The task is to find the biaxial strain in the (0001) plane at which NbWTeSe3 (P3m1) has a volume per atom of 23.4 Å³, within 0.1 Å³. Each trial is a rev-vdW-DF2 calculation in VASP. Runs are available at 0, +1, +2 and +3 % only, so the answer must be sought among these settings.

Starting at 0 %, the result is 22.3 Å³. It is known that stretching a crystal usually gives it more volume. With the present result too low, that points us towards +2 %, and the calculation there gives 23.0 Å³. The straight line through the last pair of points crosses the target at about +3.1 %, so the next run is at +3 %, the nearest setting. It yields 23.4 Å³. This lies within the tolerance, so we are finished after three runs.

For reference, the following table gathers every run made in this exercise, in the order performed.

| strain (%) | volume per atom (Å³) |
|---|---|
| 0 | 22.3 |
| 2 | 23.0 |
| 3 | 23.4 |